We next determine the biaxial strain in the (0001) plane that gives LaGa2Rh3 (P6/mmm) a density of 9.18 g/cm³, within 0.02 g/cm³, through a series of MACE-MPA-0 calculations in MACE. Runs are available at -2, -1, 0, +1 and +2 % and at no other settings.

The first run, at 0 %, gives 9.09 g/cm³. The value so far is too low. Since stretching a crystal usually lowers its density, the next run moved to -2 %, which gave 9.30 g/cm³.

The linear estimate based on the last two runs is about -0.9 %. Running at -1 %, the nearest setting on offer, gives 9.19 g/cm³. At -1 % we obtain 9.19 g/cm³, close enough to 9.18 g/cm³, and the search ends after three runs.